**Locating a target density among crystals of two elements**

The aim was to find which of 12 crystals of two elements has a density of 14.9 g/cm³ to within 0.4 g/cm³. Candidates were calculated one after another with VASP 6.6.1 at the PBE level.

Values of the mean atomic mass, available for all candidates beforehand, are collected below.

```
candidate,mean atomic mass (u)
W2Cl (cubic Laves),134.4
HfB3 (Cu3Au type),52.7
IrSn3 (Cu3Au type),137.1
SiSe2 (fluorite),62.0
Ta3Mo (P4_122),159.7
TiAl (P1),37.4
LiSe (Pmmn),43.0
NbIr3 (Cu3Au type),167.4
GaSb3 (P-6m2),108.8
CdS (R3m),72.2
RePb3 (Cu3Au type),202.0
TiB (NiAs type),29.3
```

Among crystals of two elements, a higher mean atomic mass has been found in earlier results to go mostly with a higher density, and the selection was guided accordingly. The calculation for GaSb3, chosen as the first candidate, yielded 5.8 g/cm³. This result is too low, so a crystal with a higher mean atomic mass was chosen next: NbIr3, whose mean atomic mass is 167.4 u. It gave 18.4 g/cm³. According to a linear estimate, the target corresponded to a mean atomic mass of about 151.1 u. The next candidate was Ta3Mo (159.7 u), which gave 15.1 g/cm³. Since this result lies within the tolerance, the search was concluded with this crystal.